# Finding the right pressure for a target mean nearest-neighbour distance of Hf2WSiC4 (P3m1)

The question here: at what pressure does the mean nearest-neighbour distance of Hf2WSiC4 (P3m1) reach 1.9818 Å, within 0.0009 Å? We answer it with PBEsol calculations in VASP 6.6.1. Keep in mind that the runs are limited to 0, 2, 4 and 6 GPa.

Starting at 2 GPa, we obtain 1.9928 Å.

So far the result is too high. We know that pressure usually brings the atoms closer together. That points us to 6 GPa, and this run gives 1.9814 Å. That meets the target, so we stop after two runs.